Using mBJ in VASP, we calculated the band gap for one candidate at a time in order to find which of 8 crystals that contain sulfur reaches 1.0 eV within 0.1 eV. Structural relaxation had been performed separately, using r2SCAN, before the properties were calculated.

Below, the candidates are listed together with their previously known mean atomic mass.

| candidate | mean atomic mass (u) |
|---|---|
| MgZnHg6Se2S6 (Cm) | 103 |
| SnPb3S4 (Pmm2) | 109 |
| Ge2Sb2S5 (Cm) | 61 |
| ZnS (NiAs type) | 49 |
| ZrHfSN2 (Cm) | 66 |
| Ca3ZnS4 (Pm-3m) | 39 |
| ZnCu2GeS4 (I-4) | 49 |
| Cd2Hg2TeSeS2 (Amm2) | 112 |

In previous work on crystals that contain sulfur, crystals with a higher mean atomic mass were found for the most part to have a smaller band gap. This observation informed the order in which candidates were examined.

1. The initial candidate was ZnCu2GeS4, whose band gap came out at 1.3 eV.
2. With the result above the target, the search moved to ZrHfSN2, whose mean atomic mass is higher at 66 u, and obtained 1.7 eV.
3. The calculation for ZrHfSN2 moved the result in the wrong direction, showing that other factors besides the mean atomic mass play a part. The search went on. To lower the value, a candidate with a higher mean atomic mass was selected. SnPb3S4, with 109 u, gave 0.9 eV.

As the value lies within the tolerance, this is the crystal sought, found after three runs.